## Searching crystals that contain calcium for a wanted band gap

Which of 13 crystals that contain calcium has a band gap of 2.5 eV, within 0.2 eV? I calculated the band gap for one candidate at a time, using LDA in Quantum ESPRESSO. These values rest on structures relaxed with HSE06. The mean atomic mass of each candidate is already known and is listed below.

| candidate | structure | mean atomic mass (u) |
|---|---|---|
| CaMg2Se3 | P-3m1 | 54.27 |
| CaF2 | fluorite | 26.02 |
| Ca2GeO4 | I4/mmm | 30.97 |
| CaTaNO2 | P4mm | 53.41 |
| CaMgPb2P4 | I-4 | 75.33 |
| Ca2Mg4Se3S3 | P2/m | 42.54 |
| Ca2SiO4 | I4/mmm | 24.61 |
| SrCaO2 | P-3m1 | 39.92 |
| Ca2SnO4 | Pbam | 37.55 |
| CaHfN2 | P4/nmm | 61.65 |
| CaPbP2 | I-42d | 77.31 |
| SrCaF4 | P4/mmm | 33.95 |
| CaMg2S3 | P-3m1 | 30.81 |

Earlier results for crystals that contain calcium point to a rule that holds for most of them: a higher mean atomic mass goes with a smaller band gap. The candidates were picked on that basis.

I started with CaHfN2. Its band gap comes out as 1.7 eV. The result is below the target, so I took CaMg2Se3, with a lower mean atomic mass of 54.27 u. It gives 2.2 eV. A linear estimate through the last two results puts the mean atomic mass at about 49.84 u. The nearest remaining crystal, CaTaNO2 at 53.41 u, gives 1.8 eV. Against the rule of thumb, CaTaNO2 moved the value away from the target. The mean atomic mass evidently does not decide alone. I continued from there. Since the value is too low, the next choice is Ca2Mg4Se3S3, whose mean atomic mass is lower at 42.54 u. The result is 2.4 eV. This is the crystal in question. The search is finished after four runs.